**Matching a target volume per atom among crystals of three elements**

Calculations with PBEsol in VASP were made for one candidate after another, to find among 8 crystals of three elements one with a volume per atom of 13.025 Å³ within 0.500 Å³. For all candidates, the mean atomic mass had been known in advance:

| candidate | mean atomic mass (u) |
|---|---|
| Li2HgBi (F-43m) | 106 |
| CaTaTe3 (P6_3/mmc) | 121 |
| SrGa2H2 (P-3m1) | 46 |
| NbAlN2 (P3m1) | 37 |
| PdPtSi2 (Pmc2_1) | 89 |
| In4TeS3 (Pm) | 85 |
| WSeO6 (P4/mmm) | 45 |
| HfNbAl6 (C2/m) | 54 |

Since earlier results for crystals of three elements had mostly paired a higher mean atomic mass with a larger volume per atom, this relation was used to pick the next candidate.

The first candidate, Li2HgBi, gave a volume per atom of 22.060 Å³.

The result exceeded the target, and HfNbAl6, whose mean atomic mass was 54 u, was chosen for its lower mean atomic mass. It gave 16.281 Å³.

This was too high, so a crystal with a lower mean atomic mass came next: NbAlN2, with 37 u. It gave 11.851 Å³.

The linear estimate from the last two results pointed to a mean atomic mass of about 42 u, and WSeO6, whose mean atomic mass was 45 u, came closest of the remaining crystals. It gave 13.091 Å³.

This crystal met the tolerance, and the search stopped after four runs.